**Search for a chosen maximum zone-centre phonon frequency without LO shift among crystals of space group C2/m**

Which of 11 crystals of space group C2/m has a maximum zone-centre phonon frequency without LO shift of 414.07 cm⁻¹, within 20.00 cm⁻¹? The maximum zone-centre phonon frequency without LO shift is calculated for one candidate at a time, with SevenNet-l3i5 in SevenNet. Earlier calculations give the volume per atom of each candidate. The table below lists them.

| candidate | volume per atom (Å³) |
|---|---|
| Cd5SeS4 | 21.5 |
| Ti3VO8 | 10.6 |
| La2YAg3O6 | 18.9 |
| Sr2TaRuO6 | 13.0 |
| Cr2Mo2C3 | 10.9 |
| Sc5Al2Sb7 | 25.3 |
| Nb2As3 | 19.2 |
| TlBiSeS | 29.2 |
| Ni3Pd2 | 12.8 |
| EuGaO3 | 14.5 |
| Y5ScTa2O14 | 13.2 |

Earlier results for crystals of space group C2/m suggest a rule. A larger volume per atom mostly comes with a lower maximum zone-centre phonon frequency without LO shift. Candidates were chosen with this in mind.

1. First, Y5ScTa2O14 is tried. It gives a maximum zone-centre phonon frequency without LO shift of 916.27 cm⁻¹.
2. The result is above the target. So the next candidate has a larger volume per atom: Sc5Al2Sb7, at 25.3 Å³. It gives 194.37 cm⁻¹.
3. By a linear estimate, the target lies at a volume per atom of about 21.6 Å³. The nearest candidate left is Cd5SeS4 (21.5 Å³). It gives 248.74 cm⁻¹.
4. This lies below the target. A smaller volume per atom is needed. La2YAg3O6 has 18.9 Å³ and gives 576.88 cm⁻¹.
5. A straight line through the last two results puts the target at a volume per atom of about 20.2 Å³. Of the remaining candidates, Nb2As3 comes nearest, with 19.2 Å³. It gives 297.73 cm⁻¹.

Of the values computed in five runs, the one for Nb2As3 (297.73 cm⁻¹) came closest. By those results and the search rule, the wanted crystal should have a volume per atom between 18.9 Å³ and 19.2 Å³. No untried candidate falls there, so the search ends without a result.